We search 10 crystals that contain barium for an electronic permittivity of 3.377, within 0.090, calculating one candidate after another with PBEsol in Quantum ESPRESSO.

The table shows the band gap of every candidate, taken from earlier calculations.

\begin{tabular}{lr}
\hline
candidate & band gap (eV) \\
\hline
BaSrO2 (P-6m2) & 2.7 \\
Ba2ZrTiO6 (Fm-3m) & 2.4 \\
BaCl2 (fluorite) & 5.5 \\
Ba2TiSnO6 (Fm-3m) & 3.0 \\
BaO (rock salt) & 1.9 \\
Ba2LaTaO6 (Fm-3m) & 3.5 \\
BaCO3 (Pnma) & 4.4 \\
Ba2IClF2 (P4mm) & 4.3 \\
Ba2ScNbO6 (Fm-3m) & 2.7 \\
BaSrC4S4N4 (C2) & 3.7 \\
\hline
\end{tabular}

The choice follows a trend seen for crystals that contain barium. Earlier results show that a larger band gap mostly comes with a lower electronic permittivity. The first calculation, for Ba2ZrTiO6, gives an electronic permittivity of 5.640. That is too high, so the next pick has a larger band gap: BaCO3, at 4.4 eV. It gives 2.901. The linear estimate from the last two results is a band gap of about 4.1 eV. Of those left, Ba2IClF2 is nearest at 4.3 eV: 3.354. That is close enough to 3.377. This crystal is the answer, and the search took three runs.